Ionisation energy among films that contain aluminium

Among 14 films that contain aluminium, one with an ionisation energy of 5.48 eV, within 0.10 eV, was sought. Candidates were calculated one after another with HSE06@PBE, using GPAW 26.7.0. All crystals were taken in structures that had already been relaxed with r2SCAN. Values of band gap from earlier calculations were available for all candidates and are given below.

| candidate | crystal structure | film | band gap (eV) |
|---|---|---|---|
| Al5GaSb6(010) | Cm | 19.8 Å | 1.2 |
| Al2Ga2AsP3(010) | Cm | 3.9 Å | 2.8 |
| AlAgO2(010) | Pna2_1 | 6.9 Å | 2.4 |
| Al4GaAs5(010) | Cm | 8.0 Å | 1.9 |
| Al2InP3(100) | Imm2 | 5.9 Å | 1.3 |
| AlInO3(10-10) | P6_3/mmc | 8.5 Å | 3.0 |
| AlGaS3(001) | C2/m | 13.5 Å | 2.6 |
| AlPO4(110) | C222_1 | 10.2 Å | 7.2 |
| YAl2N3(100) | P2_1/m | 11.1 Å | 0.7 |
| Al2O3(100) | C2/m | 11.6 Å | 6.3 |
| AlGaAsP(11-20) | P3m1 | 3.9 Å | 2.7 |
| AlIn2Sb3(100) | I-4m2 | 6.9 Å | 0.7 |
| Li3Al2GaO6(010) | C2/m | 8.5 Å | 5.1 |
| AlB3P2N2(010) | Cm | 6.1 Å | 1.8 |

In earlier results for films that contain aluminium, those with a larger band gap tended to have a higher ionisation energy. Candidates were chosen with this in mind.

1. The first candidate was Al2Ga2AsP3(010), whose ionisation energy came out as 6.19 eV.
2. Too high. The search moved to a smaller band gap and chose AlB3P2N2(010), at 1.8 eV, which gave 5.32 eV.
3. The straight line through the last two points reached the target at a band gap near 2.0 eV. The next candidate was therefore Al4GaAs5(010), whose band gap is 1.9 eV. It gave 5.71 eV.

The search stopped at this point. Its guiding rule, applied to the results obtained so far, pointed to a band gap between 1.8 eV and 1.9 eV. No untried candidate had a band gap in that interval. The nearest value found was 5.32 eV, for AlB3P2N2(010).